This section describes how I searched for the pressure at which the band gap of HfO2 (P4_2/nmc) equals 6.319 eV within 0.004 eV, with calculations at the G0W0@PBE level in ABINIT. The crystal structures had been relaxed with PBEsol before these calculations. Only 0, 4, 8 and 12 GPa can be used as settings.

Starting at 0 GPa, I obtain 6.335 eV. First run: an extreme setting, and the value is too high. There is nothing further out in that direction, so the search moves the other way. 4 GPa gives 6.318 eV. That is close enough to the target of 6.319 eV, and no further runs were needed.